The search runs over 9 crystals that contain titanium. The target density of states near the Fermi level is 0.64 states/eV per atom, within 0.03 states/eV per atom. One candidate at a time gets a PBEsol calculation in Quantum ESPRESSO 7.5.

The table below lists the mean nearest-neighbour distance for each candidate. These values come from earlier calculations.

```
candidate          mean nearest-neighbour distance (Å)
Ti2CN (P4/mmm)                                   2.122
TiGe2 (Immm)                                     2.728
Ti3W3Si4 (Amm2)                                  2.462
TiAlTlAs2 (P-4m2)                                2.654
Ti2O3 (P-3m1)                                    1.989
TiV4Mo (F-43m)                                   2.599
Ti4CN3 (C2/m)                                    2.105
TiTaMo2 (Cmm2)                                   2.682
Hf2TiNb2C5 (I4mm)                                2.197
```

Here is a rule of thumb for crystals that contain titanium. When the mean nearest-neighbour distance is larger, the density of states near the Fermi level is mostly higher, too. Earlier results support this, and we use it to choose. The first candidate is Ti4CN3. Its density of states near the Fermi level comes out at 0.36 states/eV per atom. That is too low. So we want a crystal whose mean nearest-neighbour distance is larger. We take Hf2TiNb2C5, with a mean nearest-neighbour distance of 2.197 Å. It gives 0.28 states/eV per atom. The result for Hf2TiNb2C5 moved away from the target. That goes against the rule of thumb. So the mean nearest-neighbour distance is not all that matters. We fell short. So we pick Ti3W3Si4, which has a larger mean nearest-neighbour distance of 2.462 Å. The result is 0.65 states/eV per atom. That does it. Ti3W3Si4 gives 0.65 states/eV per atom, which counts as 0.64 states/eV per atom. We needed three runs.